# Search among films that contain gallium for a target band gap

The question was which of 17 films that contain gallium had a band gap of 0.353 eV, within 0.050 eV. It was answered by PBEsol calculations in VASP, one candidate after another. For each candidate, the mean nearest-neighbour distance from earlier calculations is given here.

| candidate | crystal structure | film | mean nearest-neighbour distance (Å) |
|---|---|---|---|
| Ga2In3P5(100) | C2 | 13.5 Å | 2.422 |
| Ga2InN3(10-10) | P-3m1 | 10.7 Å | 1.950 |
| BaLiGaP2(100) | I-4m2 | 4.0 Å | 2.462 |
| ScGaIn2N4(11-20) | – | 7 Å, Ga at the surface | 1.970 |
| Ga2AuBi3(11-20) | P6/mmm | 8.2 Å | 2.867 |
| GaIn2AsP2(010) | Imm2 | 18.4 Å | 2.437 |
| Al2Ga2InP5(11-20) | R3m | 5.9 Å | 2.357 |
| ScNbGa2Sb2(010) | Amm2 | 7.9 Å | 2.772 |
| GaBSO2(010) | Ima2 | 9.0 Å | 1.650 |
| MgGaIn2(110) | I-4m2 | 4.4 Å | 3.003 |
| Ga4CdAs4S(11-20) | R3m | 8.0 Å | 2.408 |
| Ga2In3As3P2(11-20) | R3m | 6.2 Å | 2.476 |
| Ga2AsN(100) | Pmn2_1 | 5.4 Å | 2.042 |
| Ga2PN(11-20) | P3m1 | 5.3 Å | 2.002 |
| AlGaCo2(110) | P4/mmm | 6.0 Å | 2.413 |
| GaAs(110) | zinc blende | 10.1 Å | 2.437 |
| GaIn2P3(100) | I-4m2 | 8.1 Å | 2.436 |

Candidates were chosen using a trend seen in earlier results for films that contain gallium, where a larger mean nearest-neighbour distance mostly came with a smaller band gap.

1. The first calculation, for ScGaIn2N4(11-20), gave a band gap of 1.358 eV.
2. To bring the value down, a larger mean nearest-neighbour distance was needed. ScNbGa2Sb2(010), with a mean nearest-neighbour distance of 2.772 Å, came next and gave 0.000 eV.
3. The straight line through the two latest results met the target at a mean nearest-neighbour distance of about 2.564 Å, and Ga2In3As3P2(11-20), at 2.476 Å, was the nearest candidate left. It gave 0.366 eV.

This was the crystal that had been looked for, and the search ended after three runs.